**Finding the strain along [110] under uniaxial stress at which GeO2 (rutile) reaches a target density**

The task is to find the strain along [110] under uniaxial stress at which GeO2 (rutile) has a density of 6.098 g/cm³, to within 0.010 g/cm³. Calculations with PBEsol, performed in VASP 6.6.1, provide the answer. Each run must use one of the following settings: -2, -1, 0, +1 and +2 %.

The run at 0 % serves as a starting point and gives 6.144 g/cm³. It is known that stretching a crystal usually lowers its density. With the present value too high, the search therefore continues with +1 %, and the result is 6.096 g/cm³. This agrees with the target of 6.098 g/cm³ within the tolerance, which concludes the search after two runs.